**Tuning the lattice parameter c of YSc4N5 (C2/m) by share of Sc replaced by Al**

At which share of Sc replaced by Al does the lattice parameter c of YSc4N5 (C2/m) reach 7.72 Å, within 0.02 Å? PET-OMat-S calculations in UPET 0.3.1 answer this. The entries for this crystal cover 0, 25, 50, 75 and 100 % and no other settings.

Starting at 25 %, the run gives 7.89 Å. The value is above the target. With one point the direction is unknown, so the next run is at 75 %, giving 7.62 Å.

A linear estimate through the last two points gives about 56 %, so the next run is at 50 %. It yields 7.73 Å. With this run the target of 7.72 Å is reached within the tolerance, after three runs in all.